The aim is the biaxial strain in the (11-20) plane at which TaNbCo3Cu3 (P-6m2) has a volume per atom of 12.50 Å³, to within 0.02 Å³. Calculations use r2SCAN in the unnamed code. The choice is limited to -1.2, 0, +1.2 and +2.4 %, since calculations are possible at these settings and at no others.

At 0 %, the first calculation gives 12.34 Å³. It is known that stretching a crystal usually gives it more volume. Because the current value is too low, the next run used +2.4 % and obtained 12.67 Å³. The last two runs, joined by a straight line, point to about +1.2 %. At +1.2 %, the nearest available setting, the result is 12.49 Å³. Since the result is within the tolerance, the search ends.